Finding a suitable band gap among crystals of space group Pm that contain nitrogen

Which of 11 crystals of space group Pm that contain nitrogen has a band gap of 2.192 eV, within 0.090 eV? To answer this, we calculate the band gap with PBE in SIESTA 5.4.2, one candidate at a time. Before these calculations, the structures had been relaxed with another method, PBEsol. The following table lists the candidates together with their mean atomic mass, which is already known.

| candidate | mean atomic mass (u) |
|---|---|
| Zr2TaVC2N2 | 58.30 |
| TiSiGeN4 | 29.23 |
| Y2GaBN4 | 39.30 |
| ZrSiGeN4 | 35.42 |
| ScAl2GaN4 | 28.08 |
| Ga2In2SbN3 | 66.61 |
| AlGa3AsN3 | 44.14 |
| HfSiGeN4 | 47.89 |
| Al2Ga4P3N3 | 38.98 |
| AlGa3As2N2 | 51.75 |
| Al3InN4 | 31.47 |

The choice is guided by earlier results for crystals of space group Pm that contain nitrogen. In these, a higher mean atomic mass mostly comes with a smaller band gap.

For the first candidate, Ga2In2SbN3, the band gap is 0.000 eV.

Below the target: a lower mean atomic mass is needed, and AlGa3AsN3, at 44.14 u, gives 0.000 eV.

As the value falls short of the target, a crystal with a lower mean atomic mass is chosen next. This is ScAl2GaN4, at 28.08 u, and the result is 3.302 eV.

Joining the last two results with a straight line points to a mean atomic mass near 33.48 u. The closest remaining candidate is ZrSiGeN4, at 35.42 u, which yields 2.074 eV.

A linear estimate from the two most recent results suggests a mean atomic mass of roughly 34.71 u. The closest candidate left is Al3InN4, at 31.47 u, which yields 2.264 eV.

This matches the target within the tolerance, so this crystal is the one we were looking for.